Among 8 crystals of space group Fd-3m, one with a density within 0.1 g/cm³ of 2.7 g/cm³ is sought. Calculations with PBEsol+D3(BJ) in GPAW 26.7.0 are run for one candidate at a time. The mean atomic mass is already known for every candidate and is listed below.

| candidate | mean atomic mass (u) |
|---|---|
| LiCd | 59.67 |
| LiAl | 16.96 |
| SnO2 | 50.24 |
| GeO2 | 34.88 |
| LiGa | 38.33 |
| LiZn | 36.16 |
| SiO2 | 20.03 |
| CO2 | 14.67 |

Earlier results for crystals of space group Fd-3m show that those with a higher mean atomic mass mostly have a higher density. This guides the choice of candidates.

For LiCd, the first candidate, the result is 5.9 g/cm³.

Too high. The search turns to SiO2, whose mean atomic mass of 20.03 u is lower, and finds 1.9 g/cm³.

Since the value is below the target, a candidate with a higher mean atomic mass is chosen: LiZn, at 36.16 u. Its result is 4.6 g/cm³.

The result exceeds the target. Moving to a lower mean atomic mass, the next candidate is GeO2 (34.88 u), which gives 2.7 g/cm³.

This crystal is the one that was looked for, found after four runs.